The question here is the pressure at which HfRh3 (Cu3Au type) attains a change in volume per atom of -5.80 %, within 0.30 %, and it is answered by calculations with PET-OMat-S in UPET. Runs could be performed at 5, 10, 15 and 20 GPa and at no other settings.

Starting at 5 GPa, the value obtained is -2.17 %. With the first run placed at the extreme end of the range and its result too high, the search could only move in one direction. 10 GPa was therefore tried next, giving -4.11 %. Drawing a straight line through the last two results puts the target near 14.4 GPa, so the next run is at 15 GPa, the closest setting available. It gives -5.90 %. Since this is within the tolerance of the target value, the search was complete after three runs.